We search for the biaxial strain in the (001) plane that brings the in-plane stress of AlGaIn4As6 (Cm) to 1.71 GPa ± 0.20 GPa, using PBEsol in VASP. Calculations are available only at -1.6, -0.8, +0.8 and +1.6 %.

The first run, at -1.6 %, gives -1.94 GPa. The current value is too low. It is known that more stretching needs more tensile stress. Accordingly, -0.8 % comes next and yields -0.94 GPa. By a linear estimate, the target lies at about +1.32 %. The next run uses +1.6 %, the nearest available, and gives 1.84 GPa. With the result this close to 1.71 GPa, within the tolerance, no further runs are needed. The search took three runs.